Pressure as a control on the lattice parameter a of SrAg2Si2 (I4/mmm)

For SrAg2Si2 (I4/mmm), the question is which pressure yields a lattice parameter a of 4.448 Å within 0.004 Å. Calculations with MACE-MPA-0, carried out in MACE, provide the answer. Calculations are available only at the following settings: 0, 1, 2, 3 and 4 GPa.

The first run, at 0 GPa, gives 4.491 Å.

The current value is too high, and the physics offers a clear guide here: pressure usually shortens the lattice parameters. Following this, the search turns to 1 GPa, where the value is 4.467 Å.

From a linear estimate based on the last two runs, the target should lie near 1.8 GPa. A run at the nearest available setting, 2 GPa, gives 4.445 Å.

The value falls within the tolerance, and the search stops here, having used three runs.

Taken together, the runs described above are shown in the table that follows, in the order they were completed.

| pressure (GPa) | a (Å) |
|---|---|
| 0 | 4.491 |
| 1 | 4.467 |
| 2 | 4.445 |